Target net spin moment per atom: a search through crystals that contain ruthenium

Goal: among 11 crystals that contain ruthenium, a crystal with a net spin moment per atom of 0.38 μB (within 0.07 μB). Each candidate was run singly with RPBE in GPAW. The calculations started from structures already relaxed with PBE.

Earlier calculations had given the density of states near the Fermi level for every candidate. These values are listed below.

| candidate | DOS within 0.2 eV of the Fermi level (states/eV per atom) |
|---|---|
| Ba2TaRuO6 (P4/mmm) | 0.3 |
| TaRu3N4 (P-3m1) | 0.8 |
| Sr2RuSnO6 (C2/m) | 0.5 |
| CoRu2 (CdI2 type) | 1.5 |
| SrRuO3 (I4/mcm) | 0.4 |
| NiRu (P3m1) | 1.5 |
| Co2RuSi (Heusler) | 1.0 |
| Fe2PtRu (P4/mmm) | 1.5 |
| LaRu3Pb2 (P6/mmm) | 1.2 |
| YRu3SiSn (P-6m2) | 0.9 |
| Fe2NiRu (P4/mmm) | 1.6 |

The next candidate was chosen using earlier results for crystals that contain ruthenium, in which a higher density of states near the Fermi level mostly came with a larger net spin moment per atom.

The first crystal calculated was LaRu3Pb2, with a result of 0.20 μB. Too low, so a crystal with a higher density of states near the Fermi level was taken next: CoRu2 (density of states near the Fermi level 1.5 states/eV per atom). It gave 0.45 μB. That matched the target of 0.38 μB within the tolerance, and the search among crystals stopped here.